Search for a target density among crystals of space group P6_3/mmc

Among 10 crystals of space group P6_3/mmc, a crystal with a density of 2.792 g/cm³, within 0.300 g/cm³, was sought by calculating the density of one candidate after another with LDA in the unnamed code. The following table lists the candidates with their previously known mean atomic masses.

```
candidate,mean atomic mass (u)
ScN,29.5
Ni,58.7
GaAgO2,52.4
LiInO2,38.4
Na2MgZn,33.9
Si,28.1
Na2MgHg,67.7
BaMg2,62.0
WSe2,113.9
TaPbS2,113.1
```

For crystals of space group P6_3/mmc, earlier calculations indicate that the density is mostly higher where the mean atomic mass is higher. The search made use of this.

The search begins with Si, which gives 2.369 g/cm³. The result lies below the target, and the search moves to a higher mean atomic mass. For Na2MgZn (33.9 u) the calculation yields 2.386 g/cm³. The value being too low, the search turns to LiInO2, which has a higher mean atomic mass (38.4 u). Its calculated value is 4.899 g/cm³. The search ended without a match. Taken together, the results and the rule that guided the search place the sought crystal at a mean atomic mass between 33.9 u and 38.4 u, yet none of the remaining candidates falls within that interval. The closest value obtained was that of Na2MgZn, at 2.386 g/cm³.